Here we search for the thickness of a film with (110) faces that brings the minimum direct gap of GaAs (zinc blende) to 1.4 eV within 0.1 eV, using revPBE+D3 in SIESTA 5.4.2. Before these calculations, the structures had been relaxed with PBE, which is not the method used for the values here. Our choice is restricted to 4.1, 8.2, 12.2 and 16.3 Å, because these are the only settings at which a run can be done.

We start at 12.2 Å and obtain 1.0 eV.

That is too low, and from a single run we cannot tell which way to go. A second run at 8.2 Å gives 1.4 eV.

With this, we are within the tolerance of the target, and no further runs are needed.